The task is to find, among 8 films with (100) faces that contain chlorine, one whose surface energy is 0.22 J/m² to within 0.01 J/m². Each candidate is calculated in turn with PET-OMat-S in UPET.

Earlier calculations provide the mean nearest-neighbour distance for all candidates, listed here.

| candidate | crystal structure | film | mean nearest-neighbour distance (Å) |
|---|---|---|---|
| PbSbClO2(100) | Cmcm | 8.5 Å | 2.3280 |
| Cs2CdCl4(100) | I4/mmm | 13.4 Å | 2.8869 |
| LaClO(100) | P4/nmm | 12.4 Å | 2.5745 |
| SrBiClO2(100) | Cmcm | 11.4 Å | 2.3842 |
| PrClO(100) | P4/nmm | 4.0 Å | 2.5023 |
| Na4AgCl5(100) | Immm | 8.0 Å | 2.6794 |
| Al2Ga2P3Cl3(100) | C2 | 10.2 Å | 2.3627 |
| Na5I2Cl3(100) | C2/m | 12.3 Å | 2.7790 |

We can use what is known about films with (100) faces that contain chlorine. In earlier results, those with a larger mean nearest-neighbour distance mostly had a lower surface energy, and we choose the next candidate accordingly. The first candidate is SrBiClO2(100), and its surface energy comes out as 0.82 J/m². The result is above the target, so the next candidate should have a larger mean nearest-neighbour distance. We take Cs2CdCl4(100), whose mean nearest-neighbour distance is 2.8869 Å, and get 0.14 J/m². Fitting a straight line through the last two points, we aim for a mean nearest-neighbour distance of about 2.8278 Å. That leads us to Na5I2Cl3(100) (2.7790 Å), which gives 0.22 J/m². So this crystal fits the target within the tolerance, and we stop here.